Question: at which pressure does the lattice parameter b of Cd4SiSnO8 (P2/m) reach 3.087 Å, within 0.003 Å? Calculations with MACE-MPA-0 in MACE are used to answer it. Only the following settings can be checked: 0, 1.5, 3, 4.5 and 6 GPa.

At 3 GPa, the starting point, the result is 3.068 Å. So far the value is too low, and pressure usually shortens the lattice parameters. On that basis 0 GPa is next. Outcome: 3.092 Å.

The target lies between the results at 0 GPa and 3 GPa, so 1.5 GPa, between the two, is next. It gives 3.079 Å. Between 0 GPa and 1.5 GPa, which are adjacent settings, the results straddle the target of 3.087 Å. Neither falls within tolerance, so the search stops with no setting found. 0 GPa comes closest with 3.092 Å, and a straight line between the two results gives roughly 0.6 GPa.